## Finding the biaxial strain in the (001) plane at which AlGaIn2Sb4 (Amm2) reaches a target maximum zone-centre phonon frequency without LO shift

Using r2SCAN in VASP, we search for the biaxial strain in the (001) plane at which the maximum zone-centre phonon frequency without LO shift of AlGaIn2Sb4 (Amm2) equals 306.5 cm⁻¹ to within 0.5 cm⁻¹. The only settings at which we can run the calculation are -0.5, 0, +0.5 and +1 %.

The search opens with a run at 0 %, which gives 305.3 cm⁻¹. Since the result is too low and one point does not reveal the direction, we try -0.5 % next and obtain 308.0 cm⁻¹. Between the neighbouring settings -0.5 % and 0 % the result passes through the target of 306.5 cm⁻¹, but neither of them lands within the tolerance. The best we can offer is 0 %, at 305.3 cm⁻¹. A straight line through the two results suggests that the target corresponds to roughly -0.22 %.